This search looked for the biaxial strain in the (0001) plane that gave Si2GeSnO8 (P3) a density of 2.89 g/cm³, within 0.01 g/cm³. The density was calculated with PBE+D3, using CP2K. Calculations could be done only for the settings 0, +0.8, +1.6 and +2.4 %, and no values between or beyond these were available.

A first run was made at 0 %. It gave 2.93 g/cm³.

At this point the value was too high. From physics, stretching a crystal usually lowers its density. Following this, +0.8 % was run next and gave 2.89 g/cm³.

This result was close enough to the target of 2.89 g/cm³, and the search was stopped after two runs.